Problem: which of 10 crystals of three elements has a band gap of 1.0 eV, within 0.1 eV? The band gap is calculated with optB88-vdW in SIESTA, one candidate at a time.

From earlier calculations, the mean nearest-neighbour distance of every candidate is known. The values are:

\begin{tabular}{lrr}
\hline
candidate & structure & mean nearest-neighbour distance (Å) \\
\hline
Ni2SiGe & P2\_1/m & 2.3269 \\
Bi2SO2 & R-3m & 2.4736 \\
LaHO & Fddd & 2.3979 \\
ZrHfCl8 & P2 & 2.3948 \\
PtSnS4 & C2/m & 2.4701 \\
AlIO & Pmmn & 2.1839 \\
CoNiRu2 & Cm & 2.5433 \\
WMoS4 & Cc & 2.4296 \\
CoCuPt & P3m1 & 2.5648 \\
ZnAg2Au & Pmm2 & 2.8336 \\
\hline
\end{tabular}

The choice is guided by earlier results for crystals of three elements: in these, a larger mean nearest-neighbour distance mostly comes with a smaller band gap.

1. First candidate: ZnAg2Au, with 0.0 eV.
2. The last result is too low, so the next candidate has a smaller mean nearest-neighbour distance: CoCuPt, with 2.5648 Å. It gives 0.0 eV.
3. Since the value is below the target, we move to a smaller mean nearest-neighbour distance and take WMoS4, whose mean nearest-neighbour distance is 2.4296 Å. The result is 1.0 eV.

The tolerance is met, and the search ends with this crystal.